Goal: find the biaxial strain in the (11-20) plane at which the mean nearest-neighbour distance of MgZn4CdS6 (R3m) is 2.3141 Å, give or take 0.0010 Å. The calculations are done with LDA in CP2K 2026.2. Only a fixed set of settings is available for runs, namely -1, -0.5, 0, +0.5 and +1 %.

The first run, at 0 %, gives 2.3238 Å.
The value so far is too high. Since stretching a crystal usually moves its atoms apart, the next setting to try is −1 %, and it gives 2.3137 Å.
The target of 2.3141 Å is met within the tolerance, and the search ends here.
Interpolating between the runs, we would expect exactly 2.3141 Å at about −0.960 %.